This section identifies which of 14 crystals of space group C2/m has a minimum direct gap of 2.466 eV, within 0.100 eV. We calculated candidates one by one with r2SCAN in VASP. Earlier calculations provide the mean nearest-neighbour distance for all candidates. The table lists them.

\begin{tabular}{lr}
\hline
candidate & mean nearest-neighbour distance (Å) \\
\hline
Pb10SeS9 & 2.976 \\
YSc2In3N6 & 2.279 \\
TaPb2BiO6 & 2.133 \\
Li2ScBiS4 & 2.641 \\
CdSbS2Br & 2.605 \\
MgH4Cl2O2 & 1.364 \\
Y2Sc2GaN5 & 2.189 \\
La2LuAlO6 & 2.039 \\
LiCu7O4 & 1.832 \\
HfTiGe2O8 & 1.922 \\
Sr2HfTiO6 & 2.095 \\
ScCN & 1.634 \\
SnPb3S4 & 2.941 \\
Ba2SrCaLi4Bi4 & 3.057 \\
\hline
\end{tabular}

We guided the choice by a trend seen in earlier results for crystals of space group C2/m. Those with a larger mean nearest-neighbour distance mostly show a smaller minimum direct gap.

The first calculation, for La2LuAlO6, gives 4.405 eV. The value is too high. The next candidate, Li2ScBiS4, has a larger mean nearest-neighbour distance of 2.641 Å and gives 2.113 eV. A straight line through the last two results puts the target at a mean nearest-neighbour distance of about 2.548 Å. Of the remaining candidates, CdSbS2Br comes nearest (2.605 Å). It gives 1.866 eV. CdSbS2Br does not follow the rule of thumb, since its result lies further from the target. The mean nearest-neighbour distance is not the only factor. To raise the result, we chose YSc2In3N6, whose mean nearest-neighbour distance is smaller (2.279 Å). This gives 2.509 eV. Its value matches 2.466 eV within the tolerance, so this crystal is the one we looked for.